We searched for the biaxial strain in its plane at which TaS2 (single layer) had a minimum optical phonon frequency of 207 cm⁻¹, allowing a deviation of 1 cm⁻¹. All runs used PBE in CP2K 2026.2. We could only run calculations at 0, +1, +2 and +4 %, so we limited the search to these settings.

Our first run was at 0 %. It gave 218 cm⁻¹. We had started at one end of the range, and the result there was already too high. Because no setting lay further out on that side, the search could only continue in the other direction. The next run used +1 % and returned 213 cm⁻¹. We drew a straight line through the last two results. It crossed the target at about +2.2 %, so we ran the nearest available setting, +2 %, and got 207 cm⁻¹. This met the target of 207 cm⁻¹ within the tolerance, so we stopped.